For Bi3Sb5 (R3m), the biaxial strain in the (0001) plane giving an in-plane stress of 1.37 GPa within 0.10 GPa is located by calculations with PBEsol in VASP. Runs can be performed at -1.5, -0.75, +0.75 and +1.5 %, and at no other setting.

At -1.5 %, the first run yields -1.41 GPa. It is known that more stretching needs more tensile stress. As the value was too low, the search moved to +0.75 %, and the result was 0.68 GPa. From a straight line through the two latest runs, the target lies at about +1.49 %. The nearest setting available is +1.5 %. It gives 1.34 GPa. This meets the target: at +1.5 %, the value is 1.34 GPa, found after three runs.